Target mean nearest-neighbour distance for ZrC (rock salt): search over share of Zr replaced by Ti

For ZrC (rock salt), we look for the share of Zr replaced by Ti at which the mean nearest-neighbour distance equals 2.35 Å to within 0.01 Å. Each run uses PBE in Quantum ESPRESSO 7.5. Calculations can be done at 0, 33.3, 66.7 and 100 % only, which sets the resolution of the answer.

Starting from 100 %, the calculation returns 2.17 Å. Run one was made at the edge of the available settings. Its value was too low, which leaves settings on one side only. Setting 66.7 % comes next and gives 2.20 Å. Going further in the same direction, the run at 0 % gives 2.35 Å. This is within the tolerance, so the search stops here.